This search concerns TiSnPb2O6 (P4mm): which biaxial strain in the (001) plane gives a density of 7.984 g/cm³, within 0.050 g/cm³? Each run is a PBE calculation in VASP 6.6.1. We can only run the calculations at -4.5, -3, -1.5 and 0 %.

We start at -4.5 % and get 7.606 g/cm³. The value from the first run, made at the extreme setting, is too low. With only one direction left, we take -1.5 % next. The result is 7.878 g/cm³. The linear estimate from the last two runs puts the target near -0.3 %. We run at 0 %, the closest setting available, and get 8.125 g/cm³. No setting meets the tolerance. The target 7.984 g/cm³ falls between -1.5 % and 0 %, two neighbouring settings, and the closer of the two is -1.5 % at 7.878 g/cm³. Interpolating linearly between them gives about -0.9 %.